The target is an in-plane stress of −6.742 GPa for BaTiO3 (P4mm), with an accepted deviation of 0.600 GPa. The required biaxial strain in the (110) plane is found from a series of PBE calculations in GPAW. The available settings are limited to -2.4, -1.2, +1.2 and +2.4 %, and no runs are possible at other values.

At −1.2 %, a value of −3.003 GPa is obtained in the first run.

So far the result is too high. It is known that more stretching needs more tensile stress. The search is therefore moved to −2.4 %, and −6.385 GPa is obtained. With this result inside the tolerance, the search is complete after two runs.